## Choice of a crystal with a prescribed lattice parameter a from crystals of space group Pm-3

Among 11 crystals of space group Pm-3, one with a lattice parameter a of 5.172 Å, within 0.008 Å, was sought by calculating candidates in sequence with GPAW and r2SCAN. The following table gives the known mean atomic mass for every candidate.

```
candidate	mean atomic mass (u)
Nb6GaPb	104
Nb6AlPb	99
Nb6CoRh	90
Nb6InSn	99
Nb6AlSn	88
Nb6AlSb	88
Nb6InPb	110
V6SiAs	51
Nb6AlGa	82
Ta6SiGe	148
Nb6GaSn	93
```

Earlier results for crystals of space group Pm-3 show that those with a higher mean atomic mass mostly have a larger lattice parameter a, and I used this to guide the choice. A first calculation for Nb6AlPb gave 5.269 Å. This is too high, so I turned to a crystal with a lower mean atomic mass: Nb6AlSn, whose mean atomic mass is 88 u. It gave 5.243 Å. I estimated the required mean atomic mass at about 58 u with a straight line through the last two points. V6SiAs, at 51 u, was the closest match left and gave 4.714 Å. From the last two results, a linear estimate pointed to a mean atomic mass of about 83 u. Among the remaining candidates, Nb6AlGa was closest, with 82 u, and its result was 5.171 Å. The calculation for Nb6AlGa gave 5.171 Å, which meets the target of 5.172 Å.